Which of 13 crystals of three elements has a transverse speed of sound of 3.9 km/s, within 0.1 km/s? We calculated the transverse speed of sound with PET-OMat-S in UPET, one candidate at a time.

Earlier calculations provide the volume per atom for all candidates, as summarised below.

```
candidate	volume per atom (Å³)
Ta2Nb3Mo (P-3m1)	17.8
CoNi4Si10 (I4/mmm)	13.2
Al3AsP2 (P3m1)	21.7
ZrWN2 (Imm2)	11.2
ThGa2Ru2 (I4/mmm)	18.6
VPt2Si3 (Pmc2_1)	14.5
Zr3HfC4 (Pm-3m)	12.9
Ni3Ru2Si10 (I4/mmm)	14.1
Fe2CoCu (I4/mmm)	11.5
Al3CuIr (P3m1)	15.5
CsKTe3 (Cmc2_1)	44.1
TaMoN2 (Pmm2)	10.6
YInN2 (P3m1)	17.2
```

For crystals of three elements, earlier results indicate that the transverse speed of sound is mostly lower where the volume per atom is larger. The search made use of this relation.

The calculation for ThGa2Ru2, taken first, gives 1.7 km/s. As the result falls short of the target, we turned to a crystal with a smaller volume per atom, namely TaMoN2 (10.6 Å³), which yields 4.0 km/s. This crystal thus satisfies the target of 3.9 km/s within the tolerance and is the one sought.